### Finding the biaxial strain in the (0001) plane that gives PbBi4Te7 (P-3m1) a chosen strain normal to the plane

PBE+D3(BJ) calculations in GPAW are used to find the biaxial strain in the (0001) plane at which the strain normal to the plane of PbBi4Te7 (P-3m1) equals 0.72 % to within 0.20 %. Runs are available at -1.5, -0.75, +0.75 and +1.5 % and at no other settings.

At +0.75 %, the starting point, the calculation yields -0.81 %. The value obtained so far is too low. Since a crystal that is stretched in a plane usually gets thinner across it, the next run uses -0.75 %, which gives 0.81 %. With this result inside the tolerance, we stop after two runs. By interpolation between the runs, exactly 0.72 % would fall at roughly -0.667 %.